## Which pressure brings In5Sb3As2 (R3m) to the target mean nearest-neighbour distance?

Here we search for the pressure at which the mean nearest-neighbour distance of In5Sb3As2 (R3m) equals 2.7027 Å to within 0.0020 Å, using PET-OMAD-S in UPET. The settings we can compute are limited to 0, 0.5, 1 and 2 GPa.

The first run, at 0 GPa, gives 2.7200 Å. So far the result is too high. We know that pressure usually brings the atoms closer together, and that points the search toward 0.5 GPa. The run with 0.5 GPa gave 2.7109 Å.

Drawing a straight line through the last two results puts the target at about 0.95 GPa. We run at 1 GPa, the closest setting available, and get 2.7022 Å. That is within the tolerance, so the search stops here.